Which of the crystals of three elements has the wanted band gap

There are 10 crystals of three elements to choose from. The aim is a band gap of 3.6 eV, within 0.1 eV. Candidates are calculated one after the other with r2SCAN0 in the unnamed plane-wave code. The structures used here come from an earlier relaxation with r2SCAN. The table gives the mean atomic mass of each candidate. These values are known in advance.

| candidate | structure | mean atomic mass (u) |
|---|---|---|
| LiNbO3 | R-3 | 29.57 |
| Ga3AlAs4 | P3m1 | 66.98 |
| SrSiO3 | cubic perovskite | 32.74 |
| HfSiS4 | I4_1/amd | 55.80 |
| Ba3Ga2O6 | I4/mmm | 58.86 |
| InCuSe2 | I-42d | 84.08 |
| LiCr3O8 | Pnnm | 24.24 |
| Zn3CdO4 | R3m | 46.57 |
| LiBiO3 | R-3 | 52.78 |
| AlGa3P4 | P3m1 | 45.01 |

Among crystals of three elements, a higher mean atomic mass mostly goes with a smaller band gap. We use this to guide the search. The starting candidate is SrSiO3. The value obtained is 6.1 eV. The value is too high. A higher mean atomic mass is called for, so Ba3Ga2O6 comes next (58.86 u). The result is 3.4 eV. The last two results define a straight line. It reaches the target at a mean atomic mass of about 56.93 u. Among those left, HfSiS4 is closest, at 55.80 u, and gives 3.6 eV. The result matches the target of 3.6 eV. This crystal is the one sought.